Candidates from crystals of space group I-4m2 with a prescribed volume per atom

We sought, among 11 crystals of space group I-4m2, a crystal with a volume per atom of 22.6 Å³, within 0.8 Å³. The volume per atom was calculated for one candidate at a time with SevenNet-0 in SevenNet.

The table below lists the candidates together with their mean atomic mass, which is known in advance.

```
candidate,mean atomic mass (u)
AlGa2As3,65
Al2In3P5,55
HfSi4Ge5,65
AlGa2Sb2As,81
ZrNbSi2O8,31
Sc2TeSe2,75
HfVO4,49
GeSb2Te4,118
TaSbO4,61
Zn2Cd3Te4Se,106
In5Sb2P3,91
```

For crystals of space group I-4m2, earlier calculations indicate that the volume per atom is mostly larger where the mean atomic mass is higher. This relation informed the order in which candidates were examined.

Starting with Zn2Cd3Te4Se, the calculated volume per atom is 32.2 Å³. Being above the target, this result points to a lower mean atomic mass. AlGa2Sb2As, with 81 u, was therefore calculated next and gives 22.5 Å³. Its value matches the target of 22.6 Å³ within the tolerance, so this is the crystal being looked for.